Screening crystals that contain indium for a target maximum zone-centre phonon frequency without LO shift

To find which of 13 crystals that contain indium reaches a maximum zone-centre phonon frequency without LO shift of 486 cm⁻¹ within 20 cm⁻¹, candidates are calculated in turn with LDA in SIESTA. For all candidates, the mean atomic mass is known in advance, as shown below.

```
candidate          mean atomic mass (u)
InTe (P-6m2)                        121
InAlSb2 (P3m1)                       96
InBPN (R3m)                          43
In4AsN3 (P-43m)                      72
GaInBiSb (R3m)                      129
InAgAu3 (P3m1)                      163
InC (wurtzite)                       63
InN (zinc blende)                    64
In2CuAgS4 (I-4)                      66
InAu4Bi (R3)                        185
YIn3N4 (Cmmm)                        61
InP (zinc blende)                    73
In4As2PN (Cm)                        82
```

Earlier results for crystals that contain indium show that those with a higher mean atomic mass mostly have a lower maximum zone-centre phonon frequency without LO shift. This trend guides the choice of the next candidate.

The first candidate is InTe, and its maximum zone-centre phonon frequency without LO shift comes out as 215 cm⁻¹.

As the result falls short of the target, we turn to a crystal with a lower mean atomic mass, namely In2CuAgS4 (66 u), which yields 329 cm⁻¹.

The value is below the target. The next candidate therefore has a lower mean atomic mass: InBPN, at 43 u, gives 988 cm⁻¹.

A straight line through the last two results puts the target at a mean atomic mass of about 61 u. Of the candidates left, YIn3N4 (61 u) comes nearest, and it gave 573 cm⁻¹.

A straight line through the last two results puts the target at a mean atomic mass of about 65 u. Of the crystals left, InN comes nearest (64 u), and it gives 470 cm⁻¹.

The result falls within the tolerance, so this crystal is the one sought, found after five runs.